# Finding the biaxial strain in the (001) plane that gives NbVN2 (Pmm2) its target density

At which biaxial strain in the (001) plane does the density of NbVN2 (Pmm2) hit 7.179 g/cm³, within 0.010 g/cm³? We find out by running PBE calculations in the unnamed code. We can run the calculations at -0.8, 0, +0.8 and +1.6 % and at no other settings.

Our first run is at 0 %. It comes out at 7.258 g/cm³. So far the result is too high. We know that stretching a crystal usually lowers its density, so that points to +1.6 % as the next setting. It gives 7.090 g/cm³. A straight line through the last two runs reaches the target at about +0.75 %. The nearest available setting is +0.8 %, which gives 7.173 g/cm³. Good enough: it is inside the tolerance band around 7.179 g/cm³, so no further runs are needed.